For SnO2 (rutile), the aim was to find the biaxial strain in the (100) plane at which the minimum direct gap came to 1.02 eV, to within 0.02 eV. This was done by calculations with LDA, using GPAW. The atomic positions and cells had been relaxed with HSE06 before the present calculations were made. No settings other than -2.25, -1.5, -0.75 and 0 % could be used for the runs.

The first run, at -0.75 %, gave 1.11 eV. The value was too high. Since one run alone did not indicate the direction, a second one followed at -1.5 %, giving 1.21 eV. By a linear estimate through the last two points, the target lay at about -0.07 %. At 0 %, the nearest setting that could be used, the result was 1.02 eV. With this value inside the tolerance, the search was complete after three runs.

For reference, every run of this search is collected below in chronological order.

| strain (%) | minimum direct gap (eV) |
|---|---|
| -0.75 | 1.11 |
| -1.5 | 1.21 |
| 0 | 1.02 |